**Search for a target formation energy among crystals with the half-Heusler structure that contain carbon**

Calculations with PBEsol in VASP, made for one candidate at a time, are used to identify which of 8 crystals with the half-Heusler structure that contain carbon has a formation energy of 0.9604 eV/atom, within 0.0200 eV/atom.

Listed below is the mean atomic mass of each candidate, known before the search.

| candidate | mean atomic mass (u) |
|---|---|
| NiGeC | 47.78 |
| LiGaC | 29.56 |
| NiSiC | 32.93 |
| ZnAlC | 34.79 |
| NiPbC | 92.63 |
| AlGaC | 36.24 |
| NiSnC | 63.14 |
| AlInC | 51.27 |

Guided by earlier results for crystals with the half-Heusler structure that contain carbon, in which a higher mean atomic mass mostly came with a higher formation energy, the search picks its candidates accordingly. First in line is AlInC. Its calculated formation energy is 1.1543 eV/atom. The value is above the target. Moving to a lower mean atomic mass, the search turns to AlGaC (36.24 u), which gives 0.9661 eV/atom. This crystal is therefore the one sought, and the search ends.